Finding the share of As replaced by Sb that gives AlGaInAs3 (Pm) a chosen formation energy

Let's find the share of As replaced by Sb at which the formation energy of AlGaInAs3 (Pm) hits −0.3580 eV/atom, within 0.0100 eV/atom. We use VASP with r2SCAN for each run. The list of possible settings is short: 0, 33.3, 66.7, 83.3 and 100 %. Nothing outside that list can be run.

The first run is at 66.7 %, and it gives −0.2757 eV/atom. The result is too high, and we need a second point to know which way to move. At 100 % we get −0.2296 eV/atom. A straight line through the last two runs reaches the target at about 7 %. The nearest setting we can use is 0 %, and it gives −0.4742 eV/atom. If we draw a straight line through the last two points, it hits the target near 48 %. So we run at 33.3 %, the closest available setting, and get −0.3594 eV/atom. That is within the tolerance, and the search stops after four runs.